## Setting biaxial strain in the (010) plane to reach a chosen strain normal to the plane in VWO4 (Cmmm)

At which biaxial strain in the (010) plane does the strain normal to the plane of VWO4 (Cmmm) reach -0.204 %, within 0.040 %? This is determined here through PBE calculations in VASP. The admissible settings are limited to -1, -0.5, +0.5 and +1 %.

The run at -0.5 % returns 0.189 %. At this stage the result is too high. It is known that a crystal that is stretched in a plane usually gets thinner across it. The search therefore moves to +1 %, where the value is -0.405 %. A linear estimate from the last two results places the target near +0.49 %. At +0.5 %, the closest setting available, the value is -0.199 %. This lies within the tolerance, and the search ends here.

The runs described above are collected in the table that follows, ordered as they were performed.

```json
[
  {"strain (%)": -0.5, "normal strain (%)": 0.189},
  {"strain (%)": 1, "normal strain (%)": -0.405},
  {"strain (%)": 0.5, "normal strain (%)": -0.199}
]
```